Search among crystals of space group R-3m for a given density

Target: a density of 4.379 g/cm³ within 0.400 g/cm³, among 9 crystals of space group R-3m. Each candidate is calculated in turn with PBE in the unnamed plane-wave code.

Mean atomic mass, already known, for each candidate:

```
candidate  mean atomic mass (u)
W3Si2                    121.54
B4N3                      12.18
MgZr2N                    55.19
Hf2Si3                    88.25
Y2Se                      85.59
WCl                      109.65
Be4S                      13.62
PtW2                     187.59
CdW2                     160.03
```

In earlier results for crystals of space group R-3m, mean atomic masses and densities mostly rise together: a higher mean atomic mass usually means a higher density. This guides the choice. WCl first. Its density comes out as 8.333 g/cm³. The result is too high, which points to a lower mean atomic mass. The next candidate is therefore MgZr2N, with a mean atomic mass of 55.19 u, and it gives 4.177 g/cm³. Close enough to 4.379 g/cm³, so this is the crystal sought.